Search over biaxial strain in the (110) plane for LiAlSi (half-Heusler). Target maximum zone-centre phonon frequency without LO shift: 381.8 cm⁻¹ ± 2.0 cm⁻¹. Method PBEsol, program ABINIT. Runs are possible only at -2, -1, 0, +1 and +2 %.

Starting at 0 %: 367.2 cm⁻¹. Below target. One run does not show which way to go, so +2 % is tried next: 362.2 cm⁻¹. The result moved away from the target, so -1 %, on the other side, is next: 381.4 cm⁻¹. Close enough to the target of 381.8 cm⁻¹. Search finished.

All runs described above are listed below in the order they were made.

| strain (%) | max. phonon at Γ, no LO shift (cm⁻¹) |
|---|---|
| 0 | 367.2 |
| 2 | 362.2 |
| -1 | 381.4 |